Calculations with LAK in VASP are used to determine the pressure at which the lattice parameter c of SrIBr (P4/nmm) comes to 7.67 Å, within a tolerance of 0.01 Å. The calculations, however, can only be carried out at 0, 0.5, 1 and 1.5 GPa, and at no other settings.

The first run, at 0 GPa, gives 7.76 Å. The result up to this point is too high. It is known that pressure usually shortens the lattice parameters, so the setting has to be shifted accordingly, and with 0.5 GPa the calculation gives 7.71 Å. The linear estimate based on the two most recent runs is about 0.90 GPa. Since 1 GPa is the nearest setting available, we calculate there and find 7.67 Å. This lies within the tolerance of the target, so the search ends here.